Goal for NaH4C3N3O4 (P-1): find the strain along [001] under uniaxial stress that gives a uniaxial stress of -1.72 GPa, to within 0.20 GPa. Runs are done in VASP at the PBE+D3(BJ) level. Runs can be done only at -2, -1, +1 and +2 %.

First run at -1 %: -0.84 GPa.

So far the value is too high. Known from physics: more stretching needs more tensile stress. Next run uses -2 % and gives -1.66 GPa.

This meets the target of -1.72 GPa. Search ends.